### Finding a crystal with a chosen minimum direct gap among crystals that contain cadmium

Which of 13 crystals that contain cadmium has a minimum direct gap of 2.578 eV, within 0.100 eV? We calculate the minimum direct gap for one candidate at a time. Each run uses PBE in SIESTA. Structure relaxation was done separately, with r2SCAN.

The mean atomic mass is already known for each candidate. The table lists it.

```json
[
  {"candidate": "Mg4Cd3O7 (R-3m)", "mean atomic mass (u)": 39.03},
  {"candidate": "ZnCdW2O8 (P2)", "mean atomic mass (u)": 56.12},
  {"candidate": "CdPbSe2 (I4/mcm)", "mean atomic mass (u)": 119.39},
  {"candidate": "Mg4ZnCdO6 (Pm)", "mean atomic mass (u)": 30.92},
  {"candidate": "Cs2CdPbBr6 (P4/mmm)", "mean atomic mass (u)": 106.49},
  {"candidate": "BaSrCd4As4 (P-3m1)", "mean atomic mass (u)": 97.43},
  {"candidate": "CdPbS2 (I4/mcm)", "mean atomic mass (u)": 95.93},
  {"candidate": "MgHfCdGeO6 (R3)", "mean atomic mass (u)": 48.38},
  {"candidate": "Zn2CdSe3 (P3m1)", "mean atomic mass (u)": 80.01},
  {"candidate": "MgCdSiGeO6 (R3)", "mean atomic mass (u)": 33.34},
  {"candidate": "CdPbTe2 (I4/mcm)", "mean atomic mass (u)": 143.70},
  {"candidate": "Zn4CdS5 (P3m1)", "mean atomic mass (u)": 53.42},
  {"candidate": "BaCd2P2 (P-3m1)", "mean atomic mass (u)": 84.82}
]
```

Earlier results for crystals that contain cadmium show a trend. Those with a higher mean atomic mass mostly have a smaller minimum direct gap. We use this to choose the next candidate. The first calculation is for Zn2CdSe3. It gives 0.964 eV. The last result is too low. We therefore try Mg4ZnCdO6, whose mean atomic mass of 30.92 u is lower. This gives 2.521 eV. The tolerance is met. We have found the crystal we were looking for.